**Finding the biaxial strain in the (0001) plane that gives Al2InN3 (P3m1) the wanted minimum direct gap**

Using PBEsol in Quantum ESPRESSO, I search for the biaxial strain in the (0001) plane at which the minimum direct gap of Al2InN3 (P3m1) equals 1.06 eV, within 0.01 eV. The settings at which I am able to carry out runs are -3, -1.5, 0, +1.5 and +3 %.

At 0 % the calculation gives 1.14 eV.

The value is too high. With only one run I cannot tell in which direction to move, so I try +1.5 % next and obtain 1.18 eV.

From the last two runs, a straight line suggests about −3.0 %. I take −3 %, the nearest available setting, which gives 0.95 eV.

A straight line through the last two runs reaches the target at about −0.8 %. The nearest setting available is −1.5 %, which gives 1.07 eV.

This is within the tolerance, so the search ends here.